Screening crystals of space group Cm by transverse speed of sound

I looked for a crystal among 12 crystals of space group Cm with a transverse speed of sound of 3.0 km/s within 0.1 km/s, calculating one candidate at a time with PET-OMat-S in UPET 0.3.1. The volume per atom for each candidate, from earlier calculations:

```
candidate     volume per atom (Å³)
Zr2Hf2NbN5                   11.73
MnCrCd2Pt2                   21.23
Al3In3P2N4                   15.94
Ti2VCr2N5                     9.13
Ga3In2Sb3As2                 29.79
Zn2HgPbTe4                   34.17
Ga3In2As3P2                  24.74
Be6Te5Se                     21.79
AlGa5As2N4                   14.74
AlGa2B3N6                     8.64
Mg2CdHgTe4                   35.52
TiCrCN                        9.41
```

Among crystals of space group Cm, a larger volume per atom has mostly gone with a lower transverse speed of sound in earlier results. That guided the choice here.

First candidate: TiCrCN, giving 4.3 km/s. The value is too high, so a larger volume per atom is needed. MnCrCd2Pt2, at 21.23 Å³, gives 1.3 km/s. The last two results give a linear estimate of about 14.53 Å³ for the volume per atom. Among the remaining candidates, AlGa5As2N4 is nearest at 14.74 Å³. It gives 3.3 km/s. The linear estimate from the last two results is a volume per atom of about 15.71 Å³. The closest remaining candidate is Al3In3P2N4, at 15.94 Å³, giving 3.0 km/s. This is the crystal in question. The search is finished after four runs.